Using SCAN in VASP, we went through 9 films that contain gallium one candidate at a time, looking for one with an ionisation energy of 7.442 eV, within 0.100 eV. We used structures that had previously been relaxed with PBE.

We start from the band gap values of the candidates, which earlier calculations have already provided.

```
candidate,crystal structure,film,band gap (eV)
GaAs(110),zinc blende,12.2 Å,1.0
GaPSe4(100),I-4,12.0 Å,1.6
Ga2Ge2O7(001),C2/c,9.3 Å,3.2
Ga5Sb2As3(010),Cm,6.3 Å,0.4
GaInAsP(11-20),R3m,10.3 Å,1.2
AlGaPN(11-20),P3m1,7.0 Å,1.8
YSc3Ga2In3N9(010),–,"7 Å, Ga at the surface",0.6
Ga2In3Sb2As3(11-20),R3m,4.4 Å,1.4
Ga2O3(100),–,"12 Å, Ga at the surface",2.5
```

Among films that contain gallium, a larger band gap has mostly gone together with a higher ionisation energy in earlier results. This trend guides which candidate we try next.

The first candidate is GaPSe4(100), with an ionisation energy of 6.129 eV.

This is too low, so we turn to a crystal with a larger band gap: Ga2O3(100), whose band gap is 2.5 eV. It gives 7.395 eV.

This is within the tolerance of the target value, so this crystal is the one we were looking for, found after two runs.